Among 13 crystals of space group Cm, we look for a Young's modulus of 59.06 GPa within 10.00 GPa. Candidates are run one after another, with SevenNet-0 in SevenNet. Here is the mean nearest-neighbour distance of each candidate, taken from earlier calculations.

| candidate | mean nearest-neighbour distance (Å) |
|---|---|
| Ba3InCdSb4 | 3.159 |
| GaIn5As5P | 2.563 |
| In6PN5 | 2.222 |
| Y2HfGeO7 | 1.926 |
| Ga4InSb4P | 2.595 |
| HfTa4NbN6 | 2.183 |
| BaSrIn2O5 | 2.215 |
| Cd7HgS8 | 2.575 |
| Hg2SeS | 2.636 |
| Sc3FeBC3 | 1.889 |
| TaBi2SbO8 | 2.036 |
| Nb3SbO10 | 1.924 |
| W3Mo2C5 | 2.198 |

Earlier results for crystals of space group Cm show that a larger mean nearest-neighbour distance mostly goes with a lower Young's modulus. This guides the choice.

1. We start with HfTa4NbN6, which gives 289.86 GPa.
2. Too high. Next is Ba3InCdSb4, whose mean nearest-neighbour distance is larger, at 3.159 Å. The result is 22.81 GPa.
3. Below target. Hg2SeS has a smaller mean nearest-neighbour distance, 2.636 Å, and gives 29.32 GPa.
4. This is too low, so we pick a crystal with a smaller mean nearest-neighbour distance: GaIn5As5P, at 2.563 Å. It gives 52.19 GPa.

This is the crystal we wanted. We stop here.